Maximum zone-centre phonon frequency without LO shift across crystals of space group P-3m1 that contain sulfur: search for a target value

Among 14 crystals of space group P-3m1 that contain sulfur, we look for a maximum zone-centre phonon frequency without LO shift of 572 cm⁻¹, to within 10 cm⁻¹, running SevenNet-l3i5 in SevenNet for one candidate after another.

Known values of the bulk modulus, from earlier calculations, for each candidate:

| candidate | bulk modulus (GPa) |
|---|---|
| In3Te2S | 43.4 |
| GePb2S3 | 58.0 |
| Eu3Te2S | 30.2 |
| Al3Te2S | 55.6 |
| Ga3Te2S | 45.2 |
| Sn3Te2S | 44.1 |
| ScTaS2 | 127.0 |
| Nb4BPS2 | 144.7 |
| Ag3Bi2SbS6 | 61.4 |
| CdSn2S3 | 61.6 |
| MnCdS2 | 71.3 |
| Ge2SnS3 | 58.8 |
| ScGa2InS6 | 74.4 |
| AlInCu2S4 | 66.0 |

For crystals of space group P-3m1 that contain sulfur, a higher bulk modulus has mostly gone with a higher maximum zone-centre phonon frequency without LO shift in earlier results. The choice is guided by that.

First up: AlInCu2S4, with a maximum zone-centre phonon frequency without LO shift of 429 cm⁻¹.

Too low. Turning to a higher bulk modulus, the next candidate is ScTaS2 (127.0 GPa), which gives 314 cm⁻¹.

Against expectation, ScTaS2 lands further from the target. Clearly bulk modulus alone does not decide, and the search continues. Since the result falls short of the target, Nb4BPS2 follows, with a higher bulk modulus of 144.7 GPa, and yields 570 cm⁻¹.

This crystal is the one sought, matching 572 cm⁻¹. The search ends after three runs.